To find the pressure at which C (diamond) has an isotopically pure lattice thermal conductivity at 300 K of 3370.4 W/(m K) within 30.0 W/(m K), runs at several settings are calculated with PBEsol in Quantum ESPRESSO 7.5. Calculations are available only at 0, 5, 10, 15 and 20 GPa.

The search begins at 0 GPa, which gives 3229.2 W/(m K). The search began at the end of the range of settings, where the result came out too low. This leaves settings on one side only. With 5 GPa the calculation gives 3375.7 W/(m K). This meets the target of 3370.4 W/(m K) within the tolerance, which ends the search. Between the runs, a value of exactly 3370.4 W/(m K) would lie at roughly 4.82 GPa.